Matching the ionisation energy to a target across films that contain lithium

One of 8 films that contain lithium is wanted whose ionisation energy is 6.424 eV within 0.070 eV. The ionisation energy comes from LAK runs in VASP, one crystal per run. All crystal structures had been relaxed with r2SCAN before these calculations. Earlier calculations give the following band gaps for the candidates.

```
candidate,crystal structure,film,band gap (eV)
Li2GePbS4(100),I-42m,16.2 Å,2.34
Li2S(11-20),P6_3/mmc,5.8 Å,3.36
LiC(100),Immm,10.9 Å,3.84
LiCl(110),rock salt,3.6 Å,5.90
Li2GeO3(100),Cmc2_1,4.8 Å,4.47
Li4HN(001),I4_1/a,9.8 Å,0.96
LiBO2(010),P2_1/c,10.9 Å,5.90
Li2CN2(100),I4/mmm,7.3 Å,3.83
```

In earlier results for films that contain lithium, band gaps and ionisation energies mostly rise together: a larger band gap, a higher ionisation energy. The selection follows this trend. We start with LiC(100) and obtain 6.322 eV. Below the target. Next is Li2GeO3(100), whose band gap is larger at 4.47 eV, with a result of 6.402 eV. This crystal is the one sought, and the search ends here.